Which pressure gives LaAgO2 (P6_3/mmc) the maximum zone-centre phonon frequency without LO shift we want

So for LaAgO2 (P6_3/mmc), we're looking for the pressure where the maximum zone-centre phonon frequency without LO shift comes out at 631.5 cm⁻¹, within 6.0 cm⁻¹. The runs are PBE, done in the unnamed plane-wave code. Runs are possible at 0, 5, 10 and 20 GPa. That's the full list.

Let's begin at 0 GPa. We get 594.0 cm⁻¹. Too low at the extreme setting. So we can drop that end and look only the other way. 5 GPa is next. The result is 632.7 cm⁻¹. That is within the tolerance. We stop here.